Which of 11 crystals of four elements has a mean nearest-neighbour distance of 2.5978 Å, within 0.0300 Å, was determined by calculating the mean nearest-neighbour distance of the candidates one by one with PBE in GPAW. Values of the mean atomic mass, available for all candidates beforehand, are collected below.

| candidate | structure | mean atomic mass (u) |
|---|---|---|
| Al2GaIn2As5 | Cm | 72.8 |
| Rb2Ge2I3Cl3 | Pmmm | 80.3 |
| CdHg3Te3S | Pmm2 | 141.1 |
| TiAlCoIr | Pmmm | 81.5 |
| Ge8Te3Se2S3 | C2/m | 76.1 |
| Cs5AgSe2S | Cm | 106.9 |
| TiTaSi3Ge | C2 | 64.3 |
| NaCu3Ru2S6 | C2/m | 50.7 |
| LaTiTeO2 | P4/mmm | 69.3 |
| Y2PTe2S | P-3m1 | 82.7 |
| Hf2TaC2N | P-3m1 | 96.0 |

Earlier results for crystals of four elements show that those with a higher mean atomic mass mostly have a larger mean nearest-neighbour distance. This trend was used to guide the choice of candidates.

A value of 2.8028 Å was obtained for the first candidate, Y2PTe2S. The value being above the target, the next candidate was TiTaSi3Ge, which has a lower mean atomic mass (64.3 u). It gave 2.5775 Å. With this value, the crystal sought was found, and no further candidates were examined.